### Dependence of the band gap of Ba2Bi2O5 (P2_1/c) on biaxial strain in the (001) plane

For Ba2Bi2O5 (P2_1/c), the biaxial strain in the (001) plane was sought at which the band gap equalled 2.38 eV to within 0.01 eV. The band gap was calculated with r2SCAN using VASP. Only the settings -2.4, -1.2, 0, +1.2 and +2.4 % were accessible to the calculations.

The search began at 0 %, where the result was 2.30 eV. Being too low, the result called for a second run, since one run alone did not indicate the direction. At -2.4 %, the value was 2.47 eV. A straight line through the last two results reached the target at about -1.1 %. The nearest available setting was -1.2 %, which gave 2.38 eV. The value was within the tolerance, so the search concluded after three runs.